At which biaxial strain in its plane does the film height of TaWTe4 (single layer) hit 3.78 Å, within 0.01 Å? We find out by running PBEsol calculations in ABINIT 10.8.3. We can run the calculations at -2, -1, 0, +1 and +2 % and at no other settings.

Our first run is at +2 %. It comes out at 3.73 Å. The starting run used an end-of-range setting, and the result undershot. Only one side is left to try, so 0 % comes next, with a result of 3.82 Å.

A straight line through the last two runs reaches the target at about +0.9 %. The nearest available setting is +1 %, which gives 3.78 Å. Good enough: it is inside the tolerance band around 3.78 Å, so no further runs are needed.